### Choosing among crystals of two elements by Fermi velocity

Which of 8 crystals of two elements has a Fermi velocity of 1.748 ×10⁵ m/s, to within 0.200 ×10⁵ m/s? The Fermi velocity is calculated for one candidate at a time, with r2SCAN+D3(BJ) in VASP. Structural relaxation was done beforehand, with PBE+D3(BJ).

Each candidate is listed below together with its mean atomic mass, which is known in advance.

| candidate | structure | mean atomic mass (u) |
|---|---|---|
| BiSe | zinc blende | 144 |
| CuCl2 | fluorite | 45 |
| GaTe | rock salt | 99 |
| InSe | rock salt | 97 |
| CuCl2 | P4/mmm | 45 |
| Zn2N | R-3m | 48 |
| BiI | CsCl type | 168 |
| BiSe | rock salt | 144 |

Previous work on crystals of two elements shows that a higher mean atomic mass mostly comes with a higher Fermi velocity, which gives us a sensible order in which to try the candidates.

For InSe, the first candidate, the calculated Fermi velocity is 8.569 ×10⁵ m/s.

The value lies above the target, and the next choice is therefore CuCl2 (fluorite), with a lower mean atomic mass of 45 u. Its result is 1.735 ×10⁵ m/s.

That matches the target of 1.748 ×10⁵ m/s within the tolerance, and the search is complete after two runs.